At which biaxial strain in the (001) plane does the density of CdP2 (Pna2_1) reach 4.07 g/cm³, within 0.01 g/cm³? We answer this with PET-OMat-S calculations in UPET. The search is limited to -2.4, -1.2, 0, +1.2 and +2.4 %. Runs at other settings are not possible.

First run: +1.2 %, giving 3.97 g/cm³. Because stretching a crystal usually lowers its density, a result that is too low calls for a move toward 0 %. That run gives 4.02 g/cm³.

A linear estimate from the last two runs points to about −1.2 %. We run the nearest setting, −1.2 %, and get 4.08 g/cm³. This lies within the tolerance of the target. The search took three runs.